The question considered here is the pressure at which ZrMoO5 (I4mm) attains a minimum direct gap of 1.39 eV, with a tolerance of 0.02 eV. Calculations with r2SCAN, carried out in VASP 6.6.1, are used to answer it. All calculations used structures that had previously been relaxed with PBEsol. Calculations are available only at 0, 4, 8 and 12 GPa.

At 0 GPa, the starting point, the calculation gives 1.23 eV. A value that is too low at the very edge of the range leaves only one direction open. Accordingly, 8 GPa is tried next, with a result of 1.40 eV. This lies within the tolerance, and no further runs are required.